**Finding the biaxial strain in the (0001) plane that sets the density of Al3Ir (P6_3/mmc)**

At which biaxial strain in the (0001) plane does the density of Al3Ir (P6_3/mmc) reach 7.8 g/cm³, within 0.1 g/cm³? We answer this with r2SCAN+SOC calculations in the unnamed plane-wave code. The search is limited to -4.5, -3, -1.5 and 0 %. Runs at other settings are not possible.

We start at 0 %. The result is 7.4 g/cm³. The value so far is too low. Since stretching a crystal usually lowers its density, the next setting is −1.5 %. It gives 7.6 g/cm³. From the last two runs, a straight line hits the target at roughly −3.0 %. At −3 %, the closest setting, the result is 7.8 g/cm³. That matches 7.8 g/cm³ within the tolerance, and the search is done.